# Searching sulfur-doped crystals for a chosen change in volume per atom

So here's the problem: of 9 sulfur-doped crystals, which one has a change in volume per atom of 5.1 %, to within 0.2 %? We'll compute the change in volume per atom one candidate at a time, with SevenNet-l3i5+D3(BJ) in SevenNet 0.13.0. The table below lists the distance to the site's neighbours for every candidate, taken from earlier calculations.

| candidate | crystal structure | defect | mean distance to neighbours (Å) |
|---|---|---|---|
| NaAgBr2 | R-3m | S-doped, cell of 28 atoms | 2.68 |
| Cs4ZnCl6 | Im-3m | S-doped, cell of 33 atoms | 2.30 |
| Si3N4 | P31c | S-doped, cell of 28 atoms | 2.16 |
| Ga5InN6 | R3 | S-doped, cell of 24 atoms | 2.31 |
| Bi2SeO2 | I4/mmm | S-doped, cell of 25 atoms | 3.52 |
| TiPI | P3m1 | S-doped, cell of 27 atoms | 2.41 |
| BaIF | P4/nmm | S-doped, cell of 24 atoms | 3.92 |
| HgSe | P3_221 | S-doped, cell of 24 atoms | 2.45 |
| Y2Ti2O7 | Fd-3m | S-doped, cell of 44 atoms | 2.48 |

The choice is guided by earlier results for sulfur-doped crystals, in which a larger distance to the site's neighbours mostly came with a smaller change in volume per atom.

The first candidate is S-doped BaIF, which gives −0.8 %.

Too low. We go to a smaller distance to the site's neighbours and take S-doped Y2Ti2O7, whose distance to the site's neighbours is 2.48 Å. That gives 5.2 %.

So this crystal is the match, and the search ends after two runs.